We looked among 12 crystals that contain indium for one whose bulk modulus came to 155.80 GPa, within 5.00 GPa, calculating one candidate after another with PBEsol in the unnamed code. The formation energy of the candidates had been calculated before, and the values appear in the table below.

| candidate | structure | formation energy (eV/atom) |
|---|---|---|
| In2S3 | R-3c | -0.5895 |
| AlGaInSb3 | P3m1 | -0.0873 |
| SrMg2ZnIn | I4mm | -0.2286 |
| Sc6In2O | Fm-3m | -1.0094 |
| InCuAu2 | I4/mmm | -0.0951 |
| InPd3 | Cu3Au type | -0.4428 |
| NbIn2SbO8 | Cm | -1.8425 |
| InAgAu2 | I-4m2 | -0.1449 |
| LiInW2O6 | Fm-3m | -1.8554 |
| YScIn2N4 | R-3m | -0.8623 |
| Zn2InN | R-3m | 0.1731 |
| Al3Ga2InN6 | Cm | -0.8866 |

Among crystals that contain indium, a higher formation energy had mostly gone together with a lower bulk modulus in earlier results. The search made use of this.

The search began with InCuAu2, which gave 138.44 GPa. The value was too low, pointing to a lower formation energy. The next candidate, SrMg2ZnIn with -0.2286 eV/atom, gave 39.16 GPa. The result for SrMg2ZnIn moved away from the target, against the rule of thumb, so the formation energy was not all that counted. The search went on. Since the value was below the target, NbIn2SbO8 was tried next, with a lower formation energy of -1.8425 eV/atom. The result was 153.12 GPa. This was the crystal in question, since its value lay within the tolerance of the target.